## The strain along [0001] under uniaxial stress at which BaTiO3 (R3m) reaches a given minimum direct gap

This part of the data set asks at which strain along [0001] under uniaxial stress the minimum direct gap of BaTiO3 (R3m) reaches 3.88 eV, within 0.04 eV. The answer comes from calculations with G0W0@PBE in VASP. The calculations use structures that had first been relaxed with PBEsol. Calculations exist at -3, -1.5, 0, +1.5 and +3 %. Settings in between were not run.

At 0 %, the first calculation gives 4.07 eV. The result lies above the target. To learn which way to go, a second run is made at -1.5 %, giving 3.87 eV. This is within the tolerance, and the search ends after two runs.